Which biaxial strain in the (10-10) plane gives In2SbAs (R3m) a mean nearest-neighbour distance of 2.676 Å? A deviation of up to 0.002 Å is accepted. The mean nearest-neighbour distance is calculated with PBEsol in VASP. The choice of setting is limited to -1.5, -0.75, 0, +0.75 and +1.5 %.

The first setting tried is 0 %. It yields 2.686 Å. Current value: too high. Because stretching a crystal usually moves its atoms apart, we move to -1.5 %. Result: 2.668 Å.

A linear estimate from the last two points gives about -0.83 %. We run the closest available setting, -0.75 %, and get 2.677 Å. The target is 2.676 Å, and this result lies within the tolerance. We stop here.

Here are all the runs, in the order they were done.

| strain (%) | mean nearest-neighbour distance (Å) |
|---|---|
| 0 | 2.686 |
| -1.5 | 2.668 |
| -0.75 | 2.677 |